The search runs over 9 crystals that contain selenium. The target band gap is 3.487 eV, within 0.040 eV. One candidate at a time gets a DD-RSH-CAM calculation in VASP. The atoms were not relaxed in these runs. That step had been done before, with r2SCAN. One thing is known in advance: the mean atomic mass. This table gives it for each candidate.

```
candidate   structure  mean atomic mass (u)
SiSe2           I-42d                    62
Ba2SeS           R-3m                    96
Mg2SeS           R-3m                    40
Zn2AlAgSe4      I-42m                    73
Cd2TeSe         P-4m2                   108
LaYSe3           Pnma                    93
Sr2SeS           R-3m                    72
Ca2SeS           R-3m                    48
LaLuSe3          Pnma                   110
```

Among crystals that contain selenium, earlier results link the two properties. A higher mean atomic mass mostly comes with a smaller band gap. That guides the next choice.

First up is LaLuSe3, which gives 3.057 eV. We fell short. So we pick Ba2SeS, which has a lower mean atomic mass of 96 u. The result is 3.494 eV. That result falls inside the tolerance. The search ends here with this crystal, after two runs.